**A search among crystals of space group P4/nmm for a given Young's modulus**

Using MACE-MPA-0 in MACE, we calculate the Young's modulus of 10 crystals of space group P4/nmm one by one until one reaches 345 GPa within 20 GPa.

Previous calculations supply the mean nearest-neighbour distance for each candidate, listed here.

| candidate | mean nearest-neighbour distance (Å) |
|---|---|
| In2SbAs | 2.8397 |
| ZrNbC2 | 2.2599 |
| HfTiC2 | 2.1838 |
| NaZnP | 2.6685 |
| KLaGeO4 | 2.1262 |
| TiVN | 2.0022 |
| CdCoAs | 2.5365 |
| BaSrZrSnO6 | 2.2530 |
| LaAgBiSb | 3.1033 |
| Co2Ni | 2.4808 |

The search draws on earlier results for crystals of space group P4/nmm, in which the Young's modulus is mostly lower where the mean nearest-neighbour distance is larger.

The search starts with In2SbAs and yields 46 GPa. The value falls short, so we move to HfTiC2, with a smaller mean nearest-neighbour distance of 2.1838 Å. It returns 453 GPa. From a linear estimate, the target lies at a mean nearest-neighbour distance of about 2.3578 Å. Among the candidates left, ZrNbC2 is closest with 2.2599 Å, giving 447 GPa. Too high. The next candidate, Co2Ni, has a larger mean nearest-neighbour distance (2.4808 Å) and yields 263 GPa. The screening stops at this point. For the target of 345 GPa, the results so far and the guiding rule call for a mean nearest-neighbour distance between 2.2599 Å and 2.4808 Å. None of the candidates still untried lies in that interval. Of the crystals computed, Co2Ni comes closest, with 263 GPa.